# Search among crystals of the CsCl type for a set effective electron mass

There are 9 crystals of the CsCl type. We need one with an effective electron mass of 0.381 mₑ within 0.005 mₑ. Each candidate is run separately with PBE in VASP. Band gap for each candidate, known from earlier calculations:

```
candidate,band gap (eV)
NaI,2.27
CsH,2.57
NaF,5.66
KI,3.24
TlI,1.82
NaBr,2.92
RbAu,0.41
NaCl,3.98
InI,1.03
```

Guide for the choice: among crystals of the CsCl type, a larger band gap has mostly come with a larger effective electron mass in earlier results. Run 1 is InI. The effective electron mass comes out at 0.302 mₑ. Too low. Next is a crystal with a larger band gap: CsH, at 2.57 eV. It gives 0.383 mₑ. The target was 0.381 mₑ. This crystal meets it, so the search stops.